A series of PBEsol calculations with SIESTA 5.4.2 was used to identify the strain along [111] under uniaxial stress at which the minimum direct gap of ZnTe (zinc blende) comes to 1.06 eV, within 0.01 eV. Calculations are available only at the following settings: 0, +1, +2 and +3 %.

The search started at +2 % with a result of 1.13 eV. This lies above the target. A second run at +1 %, needed to determine the direction of change, yields 1.19 eV. A straight line through the last two runs reaches the target at about +3.2 %. The nearest available setting, +3 %, gives 1.06 eV. This agrees with the target of 1.06 eV within the tolerance, and the search ends after three runs.